# Screening crystals that contain germanium for a target volume per atom

We have 12 crystals that contain germanium and want the one with a volume per atom of 26.433 Å³, allowing 0.400 Å³. The volume per atom is calculated with rVV10 in Quantum ESPRESSO 7.5 for one candidate at a time.

We already know the mean atomic mass of all candidates. They are listed below.

```
candidate           mean atomic mass (u)
GeTe (rock salt)                  100.11
Sc2Ge2Se2S3 (P3m1)                 54.37
ScGeSnSbSe5 (P3m1)                 83.66
GeTe (R3m)                        100.11
SiGe (zinc blende)                 50.36
GeS (Pnma)                         52.34
SiGe2C (P-6m2)                     46.34
InGe2BiS5 (P3m1)                   69.93
ScGaGe2Te5 (P3m1)                  99.77
GeBiSbTe4 (R3m)                   130.54
GeBi4Te7 (P-3m1)                  150.15
Ge2Sb2Te5 (P-3m1)                 114.09
```

Earlier results tell us something useful here: among crystals that contain germanium, the volume per atom is mostly larger when the mean atomic mass is higher. The choice of candidates follows this trend. First we calculate ScGaGe2Te5 and obtain 29.499 Å³. That is too high, so the next candidate should have a lower mean atomic mass: ScGeSnSbSe5, with 83.66 u. It gives 26.187 Å³. We are within the tolerance now, so the search stops here with this crystal after two runs.